At which pressure does the Grüneisen parameter of AlP (zinc blende) reach 0.216, within 0.030? Calculations with PET-OMAD-S in UPET answer this. We can compute the crystal only at 0, 1.5, 3 and 6 GPa.

Starting at 3 GPa, we get 0.283. We are above the target but cannot yet tell which way to move, so the next run uses 1.5 GPa and returns 0.342. A linear estimate from the last two results points to about 4.7 GPa. We run the closest setting, 6 GPa, and get 0.122. The target of 0.216 falls in the gap between neighbouring settings 3 GPa and 6 GPa, and both results miss it by more than the tolerance. The search therefore settles on the nearer one, 3 GPa, with 0.283, and notes that a straight line between the two results meets the target at about 4.2 GPa.